**Finding the share of O replaced by N at which Al2O3 (C2/m) attains a chosen gap between filled and empty levels**

At what share of O replaced by N does Al2O3 (C2/m) reach a gap between filled and empty levels of 4.74 eV, within 0.60 eV? I addressed this with a series of HSE06@PBE calculations in GPAW. Before these calculations, I had relaxed all structures with PBEsol. Calculations can be carried out only at the following settings: 0, 5.56, 8.33 and 16.67 %.

The initial calculation at 16.67 % resulted in 2.36 eV. My first run, at an end of the range of settings, fell short of the target. With every remaining setting on one side of it, I continued with 8.33 % and obtained 3.45 eV. This step went the right way but fell short, so the next run used 5.56 %. It gave 3.55 eV. Since the change was in the right direction but too small, I pushed further, to 0 %, and found 6.49 eV. For the adjacent settings 0 % and 5.56 %, the results enclose 4.74 eV but remain outside the tolerance. I found the closest agreement for 5.56 %, with 3.55 eV. Linear interpolation between 0 % and 5.56 % suggests that the target corresponds to about 3.3 %.